The target is a density of 6.347 g/cm³ (within 0.010 g/cm³) for GaInSbN (P3m1). Calculations with PBEsol in VASP locate the required biaxial strain in the (0001) plane. The accessible settings are limited to -3, -2, -1 and 0 %.

The first run, at 0 %, gives 6.208 g/cm³. Because stretching a crystal usually lowers its density, a result that is too low points to -1 % as the next setting. This run gives 6.284 g/cm³. Next comes -2 %, the setting closest to the linear estimate of about -1.8 %. It gives 6.354 g/cm³. This lies within the tolerance of the target, so the search ends after three runs.